Which of 15 crystals of space group P3m1 has an elastic constant C11 of 380 GPa, within 10 GPa? To answer this, the elastic constant C11 was calculated one candidate at a time using PET-OMat-S in UPET.

Earlier calculations provide the volume per atom of all the candidates, and these values are collected in the following table.

| candidate | volume per atom (Å³) |
|---|---|
| Fe3Ni2Rh | 12.0 |
| TiVMoN3 | 9.5 |
| Cd4Te2SeS | 32.0 |
| InAu3Pd | 20.3 |
| Al3NiPt | 15.1 |
| TiTa3Co8 | 12.5 |
| Ti4MoAs4C | 15.5 |
| Si2Ge3Sn3 | 27.3 |
| NiCuIr | 12.7 |
| Zr3Al2W3C4 | 13.9 |
| Li3Mg5 | 21.6 |
| Co2NiRh | 11.8 |
| In7Pd2Sn3 | 26.3 |
| Mg3HgTe3S | 32.0 |
| Zn8Te3Se4S | 25.4 |

Among crystals of space group P3m1, previous results suggest that when the volume per atom is larger, the elastic constant C11 is mostly lower, so this relation was used to select candidates. The search begins with Fe3Ni2Rh, for which the calculation gives 314 GPa. As this is too low, a crystal with a smaller volume per atom was needed, so TiVMoN3 (volume per atom of 9.5 Å³) came next and gave 445 GPa. Drawing a straight line through the last two results, the target would be reached at a volume per atom of about 10.7 Å³, so the nearest remaining candidate, Co2NiRh (11.8 Å³), was calculated next and gives 342 GPa. Because none of the untried candidates has a volume per atom between 9.5 Å³ and 11.8 Å³, which is where the results and the search rule place the wanted crystal, we stopped after three runs. The closest value belonged to Co2NiRh, namely 342 GPa.